Target: a density of 5.140 g/cm³, within 0.100 g/cm³. Candidates: 10 crystals that contain hafnium. Each is calculated in turn with PBEsol in Quantum ESPRESSO. The mean atomic mass is available for all candidates. The table shows it.

\begin{tabular}{lrr}
\hline
candidate & structure & mean atomic mass (u) \\
\hline
HfZn2GeO6 & R3 & 47.8 \\
BaCaHf2O6 & Pmm2 & 63.0 \\
Zr3HfO8 & P-42m & 48.3 \\
Hf2SN2 & Immm & 83.4 \\
Hf2CoNiSi2 & R3m & 88.5 \\
Li2HfF6 & P-31m & 34.0 \\
HfTi3N4 & Cmmm & 47.3 \\
HfGeSn2O8 & Pm & 51.4 \\
Hf2CoCu & P4/mmm & 119.9 \\
NaLiHfMoO6 & R3 & 40.0 \\
\hline
\end{tabular}

The choice of candidates relies on earlier results for crystals that contain hafnium. There, the density mostly rises with the mean atomic mass. Those with a higher mean atomic mass mostly have a higher density.

The first calculation is for HfTi3N4. The result is 7.951 g/cm³.

Too high. The next pick is Li2HfF6, whose mean atomic mass is lower, at 34.0 u. It gives 5.166 g/cm³.

This is the crystal looked for. The search concludes.